**Identifying a crystal with a specified density among crystals that contain chlorine**

The aim is to find which of 12 crystals that contain chlorine has a density of 5.010 g/cm³, within 0.090 g/cm³. The density is calculated for one candidate at a time with rev-vdW-DF2 in VASP 6.6.1. The following table gives the known mean atomic mass of every candidate.

| candidate | structure | mean atomic mass (u) |
|---|---|---|
| SbTeCl | P6_3mc | 94.94 |
| CuBrCl | Imm2 | 59.63 |
| HfCl3 | C2/m | 71.21 |
| Co3BrCl5 | Cm | 48.22 |
| NiBrCl | R3m | 58.02 |
| CrAlCl6 | R3 | 36.46 |
| SnPbCl4 | P2/m | 77.95 |
| HfCdCl6 | R-3m | 62.95 |
| SCl | Aea2 | 33.76 |
| CrRuBr3Cl3 | R3 | 62.39 |
| FeCoPCl | Pmm2 | 45.30 |
| Ti2I3Cl3 | Amm2 | 72.85 |

For crystals that contain chlorine, earlier results indicate that the density is mostly higher when the mean atomic mass is higher. This rule guided the next choice.

HfCdCl6 is calculated first. Its density is 3.014 g/cm³.

The value is under the target. Next is SnPbCl4, whose mean atomic mass is higher, at 77.95 u. The result is 4.284 g/cm³.

The value is below the target, and SbTeCl, with a higher mean atomic mass of 94.94 u, is tried next. It gives 5.058 g/cm³.

With this result the search is complete: this crystal is the one required.